Here the question is at which biaxial strain in the (001) plane the in-plane stress of Fe8Co7Ni (P4/mmm) comes to 0.600 GPa (within 0.100 GPa). Calculations with EAM in LAMMPS 22 Jul 2025 provide the answer. Runs are available at -1, -0.5, +0.5 and +1 % and at no other settings.

At −0.5 %, the starting point, the result is −0.578 GPa. The value so far is too low. Since more stretching needs more tensile stress, the next run moved to +1 %, which gave 1.243 GPa. A straight line through the last two runs reaches the target at about +0.47 %. The nearest available setting is +0.5 %, which gives 0.623 GPa. This is within the tolerance of the target value, so the search ends here after three runs.